## Matching a wanted lattice parameter a across crystals with the half-Heusler structure

Which of 11 crystals with the half-Heusler structure has a lattice parameter a of 6.71 Å, within 0.04 Å? We calculate the lattice parameter a for one candidate at a time, with PET-OMAD-S in UPET 0.3.1.

The table gives the known mean atomic mass of each candidate.

```
candidate  mean atomic mass (u)
LiMgAs                    35.39
TiPdSi                    60.79
MgInGe                    70.58
YCdPb                    136.17
ZrPdSi                    75.24
MgCdGe                    69.78
PdPtSi                   109.86
CaAuSb                   119.60
LiMgN                     15.08
HfPdSi                   104.33
KNaO                      26.03
```

Earlier results for crystals with the half-Heusler structure show that those with a higher mean atomic mass mostly have a larger lattice parameter a. We use this to guide the choice. We start with KNaO. The result is 6.00 Å. We need a higher value, so we move to a higher mean atomic mass. ZrPdSi has 75.24 u and gives 6.03 Å. The result lies below the target. The next candidate needs a higher mean atomic mass. We take CaAuSb (119.60 u) and get 6.70 Å. This is the crystal we are looking for, so the search ends.